Which of the crystals that contain zinc has the wanted formation energy

We look for a crystal among 11 crystals that contain zinc with a formation energy of −0.97 eV/atom. A deviation of up to 0.09 eV/atom is accepted. Each candidate is calculated separately with VASP 6.6.1 at the r2SCAN level. The mean nearest-neighbour distance of every candidate is already known from earlier calculations. Here they are.

```
candidate             mean nearest-neighbour distance (Å)
Zn2SeS (Pmc2_1)                                     2.365
Zn4SiSn3As8 (C2)                                    2.439
ZnAg2SnS4 (I-4)                                     2.401
Zn2PBr (R-3m)                                       2.577
Ba2ZnGeO5 (Pmm2)                                    2.036
Zn2Cu4SiGeSe8 (Amm2)                                2.374
Mg2ZnCdO4 (Pmm2)                                    2.122
ZnFe5 (Cmmm)                                        2.475
Zn2Ga3InO8 (R-3m)                                   2.004
ZnSnN2 (R-3m)                                       2.224
Zn4CdS5 (R3m)                                       2.345
```

We pick candidates using earlier results for crystals that contain zinc. In that group, mean nearest-neighbour distances and formation energies mostly rise together. The search begins with Mg2ZnCdO4, which gives −2.15 eV/atom. Below target. The next choice is Zn2Cu4SiGeSe8, with a larger mean nearest-neighbour distance of 2.374 Å. Its result is −0.46 eV/atom. A straight line through the last two results puts the target at a mean nearest-neighbour distance of about 2.298 Å. Of the remaining candidates, Zn4CdS5 comes nearest (2.345 Å). It gives −0.92 eV/atom. The result is close enough to the target. So this crystal is the one we wanted.